**Finding the pressure at which CrCoBr4 (Cmmm) reaches a target mean nearest-neighbour distance**

Sought: the pressure that brings the mean nearest-neighbour distance of CrCoBr4 (Cmmm) to 2.4496 Å, within 0.0050 Å. Each run uses PBEsol in VASP 6.6.1. The available settings are 0, 2, 4 and 6 GPa. No other setting can be run.

The first run, at 0 GPa, gives 2.5159 Å. It is known that pressure usually brings the atoms closer together. Because the current value is too high, the next run used 4 GPa and obtained 2.4593 Å. The result moved the right way, though not far enough. At 6 GPa, the next run gives 2.4326 Å. No available setting meets the tolerance. The target of 2.4496 Å falls between the results of the adjacent settings 4 GPa and 6 GPa, with 4 GPa the closer at 2.4593 Å. By linear interpolation the target would be reached at about 4.7 GPa.